Using PBEsol in Quantum ESPRESSO, we search for the pressure that gives ZrB2 (P6/mmm) a maximum zone-centre phonon frequency without LO shift of 829 cm⁻¹, within 2 cm⁻¹. At settings other than 0, 2.5, 5, 7.5 and 10 GPa, no runs could be done.

The search begins at 0 GPa, and the result there is 787 cm⁻¹. With the first run at the limit of the range and its value too low, only the settings on the far side were left to try. 2.5 GPa came next and gave 798 cm⁻¹.

The last two runs give a linear estimate of about 9.5 GPa. The nearest setting to this is 10 GPa, where the result is 829 cm⁻¹. This is within the tolerance, so the search ended after three runs.

The complete set of runs, in the order in which they were made, is shown in the table below.

```
pressure (GPa)  max. phonon at Γ, no LO shift (cm⁻¹)
0                                                787
2.5                                              798
10                                               829
```